Searching crystals of space group Cmmm for a given longitudinal speed of sound

Which of these 12 crystals of space group Cmmm has a longitudinal speed of sound of 6.094 km/s, within 0.060 km/s? The longitudinal speed of sound is calculated with PBEsol in the unnamed plane-wave code, one candidate at a time.

Below is the mean atomic mass of each candidate, known beforehand.

| candidate | mean atomic mass (u) |
|---|---|
| AlRe2B2 | 84.2 |
| NbAl6W | 54.8 |
| NbMo | 94.4 |
| IrWO4 | 73.3 |
| TiCo2Mo | 65.4 |
| ZrHf2N | 115.6 |
| Al7Ru | 36.2 |
| TaSbO4 | 61.1 |
| WMoSi4 | 65.4 |
| HfSiSn2O8 | 47.7 |
| LuGaB4 | 48.0 |
| Sr3Zr2TiO9 | 42.5 |

As a guide, earlier results show that crystals of space group Cmmm with a higher mean atomic mass mostly have a lower longitudinal speed of sound.

1. The first crystal calculated is Sr3Zr2TiO9. Its longitudinal speed of sound is 7.054 km/s.
2. That is above the target. Next comes IrWO4, with a higher mean atomic mass of 73.3 u, and it gives 6.108 km/s.

The result falls within the tolerance, so this crystal is the answer and no more candidates need checking.